It is asked which of 9 crystals that contain boron has a Young's modulus of 176 GPa, within 10 GPa. The Young's modulus is calculated with HSE06 in the unnamed code for one candidate at a time.

The volume per atom of each candidate is known from earlier calculations and is listed in the table below.

| candidate | volume per atom (Å³) |
|---|---|
| NiB (Cmcm) | 7.83 |
| TaVB4 (Pmma) | 8.41 |
| TaB (rock salt) | 11.98 |
| Ta3NbB4 (Pm-3m) | 12.01 |
| Al2B4Sb2As3P (Cm) | 17.74 |
| Al2B4Sb2AsP3 (Cm) | 17.01 |
| AlB2SbAs2 (P3m1) | 18.12 |
| AlB2SbAsP (Cm) | 17.37 |
| TaNb3B4 (Pm-3m) | 12.04 |

Earlier results for crystals that contain boron show that those with a larger volume per atom mostly have a lower Young's modulus. This is used to guide the choice of candidates.

The first candidate is TaNb3B4, for which a Young's modulus of 403 GPa is obtained. A crystal with a larger volume per atom is needed because the last value is too high. The choice falls on AlB2SbAs2 (volume per atom 18.12 Å³), which gives 178 GPa. With this, the crystal that was sought has been found.